### Finding the pressure at which TaNb3S8 (Imm2) reaches a wanted density

At which pressure does the density of TaNb3S8 (Imm2) reach 5.548 g/cm³, within 0.020 g/cm³? We answer this with rev-vdW-DF2 calculations in VASP. Runs can be performed at 0, 1.5, 3 and 4.5 GPa, but not at any intermediate setting.

A first run at 0 GPa gives 5.244 g/cm³.
Given that pressure raises the density, we step from a result that is too low to 3 GPa. There we find 5.549 g/cm³.
The result falls within the tolerance, and no further runs are needed.
By interpolation, the setting for exactly 5.548 g/cm³ is close to 2.99 GPa.